**On the choice of biaxial strain in the (0001) plane that gives Na2LiSbO4 (P-6m2) a desired density**

For Na2LiSbO4 (P-6m2), the aim is to find the biaxial strain in the (0001) plane at which the density comes to 4.014 g/cm³ within 0.005 g/cm³. Calculations with r2SCAN+D3(BJ), carried out in VASP, settle the matter. At our disposal are runs at the settings -1, -0.5, 0, +0.5 and +1 % and at no others, and it is within this set that the answer has to be found.

A first calculation at 0 % yields 3.964 g/cm³.

It is known that stretching a crystal usually lowers its density. With the current value too low, this fixes the side on which the search must continue, and the run with −0.5 % returned 3.986 g/cm³.

Drawing a straight line through the last two points, one expects the target near −1.14 %. The run at −1 %, the nearest setting to this, yields 4.011 g/cm³.

This lies within the tolerance, and the search ends here.

Taken together, the runs form the sequence set out in the following table.

```
strain (%)  density (g/cm³)
0                     3.964
−0.5                  3.986
−1                    4.011
```